We determine the biaxial strain in the (001) plane at which the density of Hf3Ti5N8 (P2/m) reaches 8.885 g/cm³ within 0.020 g/cm³, using PBEsol calculations in VASP. Runs are available at 0, +1, +2 and +3 % and at no intermediate values.

At 0 %, the initial calculation yields 9.092 g/cm³. At this stage the result is too high. It is known that stretching a crystal usually lowers its density. The search therefore moves to +2 %, which yields 8.872 g/cm³. The result agrees with the target of 8.885 g/cm³ within the tolerance, and the search is complete.